# Reaching a chosen mean nearest-neighbour distance in Li3In2 (R-3m) by adjusting the biaxial strain in the (0001) plane

We determine the biaxial strain in the (0001) plane at which the mean nearest-neighbour distance of Li3In2 (R-3m) reaches 2.8092 Å within 0.0010 Å, using PBEsol calculations in VASP. We considered exclusively the values -1, -0.5, 0, +0.5 and +1 %.

Initially, at 0 %, the value is 2.8162 Å.

Because stretching a crystal usually moves its atoms apart, a result that is too high points to -1 % as the next setting. This run gives 2.8029 Å.

Linear estimation from the last two points suggests about -0.53 %, so -0.5 % is run next, yielding 2.8094 Å.

This lies within the tolerance of the target, so the search ends after three runs.